### Finding the pressure that gives Zr2HfGeO8 (P-4m2) the right band gap

Calculations with PBE in VASP are used to track down the pressure at which the band gap of Zr2HfGeO8 (P-4m2) comes to 1.102 eV, allowing a margin of 0.010 eV. Runs are available at 0, 2.5, 5 and 10 GPa and at no other settings.

To begin with, a run at 0 GPa gives 1.005 eV.

The search began at the edge of the range, where the result turned out too low. That narrowed the options to settings on one side only, and the following run, with 5 GPa, gives 1.105 eV.

That is within the tolerance, so the search ends there, after two runs.

Judging by interpolation between the runs, exactly 1.102 eV lies at around 4.85 GPa.